Using PBE in the unnamed plane-wave code, we searched for the pressure at which Ti3Al (P6_3/mmc) has a density of 4.29 g/cm³, within 0.03 g/cm³. Only -2, -1, 0, 1.8, 4.2, 9, 18, 30, 45 and 60 GPa are available as settings for the runs.

The first run, at 9 GPa, gives 4.55 g/cm³.

The current result is too high. Because pressure raises the density, the search moved to -1 GPa, which gave 4.21 g/cm³.

From a straight line through the last two results, the target lies at about 1.4 GPa. At 1.8 GPa, the closest setting, the value is 4.31 g/cm³.

The target was 4.29 g/cm³, and this result is within the tolerance. The search ended after three runs.

The table below lists all runs in the order in which they were made.

\begin{tabular}{lr}
\hline
pressure (GPa) & density (g/cm³) \\
\hline
9 & 4.55 \\
-1 & 4.21 \\
1.8 & 4.31 \\
\hline
\end{tabular}